# Finding the biaxial strain in the (11-20) plane that gives NbAu2 (P6/mmm) a chosen density

For NbAu2 (P6/mmm), the density depends on the biaxial strain in the (11-20) plane. We look for the setting that gives 16.060 g/cm³, within 0.040 g/cm³, using r2SCAN in GPAW. Runs can only be made at -4.5, -3, -1.5 and 0 %.

The search begins at 0 %, and this run gives 15.461 g/cm³.

Here the result is too low. Since stretching a crystal usually lowers its density, we can tell where to look rather than guess. The next run uses -3 %, and it yields 16.042 g/cm³. This is within the tolerance of the target, so the search ends after two runs.